We search 14 crystals that contain magnesium for a transverse speed of sound of 1.9 km/s, with a tolerance of 0.1 km/s. Candidates are calculated one by one using PBE+D3(BJ) in VASP 6.6.1.

The following table gives the mean nearest-neighbour distance of the candidates, taken from earlier calculations.

```
candidate	mean nearest-neighbour distance (Å)
SrMgO2 (P4/mmm)	2.3996
SrMg3O4 (Pm-3m)	2.2832
KMgF3 (cubic perovskite)	2.1702
Sr3MgO4 (Pm-3m)	2.5031
Li2MgO2 (P-3m1)	1.9472
Mg2PBr (R3m)	2.4823
Mg3CdO4 (P-43m)	2.0120
MgS (zinc blende)	2.4348
LiMgF3 (cubic perovskite)	2.0980
MgAgF3 (cubic perovskite)	2.1329
MgTe (zinc blende)	2.7760
CaMgHN (I4_1md)	2.1978
Mg2AsI (R3m)	2.6020
Mg2AsBr (R3m)	2.5522
```

For crystals that contain magnesium, earlier results link a larger mean nearest-neighbour distance to a lower transverse speed of sound in most cases. The choice of candidates follows this rule.

Starting with Sr3MgO4, we get 3.7 km/s. This is too high, so the next candidate has a larger mean nearest-neighbour distance: MgTe, with 2.7760 Å. It gives 1.7 km/s. Since the value is below the target, the next choice is Mg2AsI, whose mean nearest-neighbour distance is smaller at 2.6020 Å. The result is 1.7 km/s. The value is too low. Mg2AsBr, with a smaller mean nearest-neighbour distance of 2.5522 Å, comes next and gives 1.9 km/s. The search ends with this crystal, which meets the target after four runs.